## Picking a crystal by its Grüneisen parameter among crystals that contain beryllium

We are looking among 12 crystals that contain beryllium for one with a Grüneisen parameter of 1.80, give or take 0.04. Each candidate is calculated separately with PBEsol in VASP. Earlier calculations provide the bulk modulus for every candidate, listed in the following table.

| candidate | structure | bulk modulus (GPa) |
|---|---|---|
| BePd2 | I4/mmm | 194.0 |
| ZnBe3Te4 | P-43m | 57.9 |
| ZnBeS2 | P3m1 | 85.4 |
| TiBeSi | P6_3/mmc | 142.8 |
| BeSe | zinc blende | 79.5 |
| Be4Te3S | P-43m | 66.8 |
| Hf3Be | P6_3/mmc | 110.0 |
| ZnBeTe2 | P-4m2 | 55.1 |
| BeHgS2 | R3m | 70.2 |
| BeSO4 | I-4 | 31.7 |
| Be2C | antifluorite | 205.3 |
| Be2AlRh3 | P-3m1 | 220.5 |

Among crystals that contain beryllium, a higher bulk modulus has mostly gone with a larger Grüneisen parameter in earlier results. That guides which candidate we try. The first candidate is Be2C, and its Grüneisen parameter comes out as 1.26. Below the target, so a higher bulk modulus is next: Be2AlRh3 with 220.5 GPa. Result: 1.81. That is close enough to 1.80. This crystal is the answer, and the search took two runs.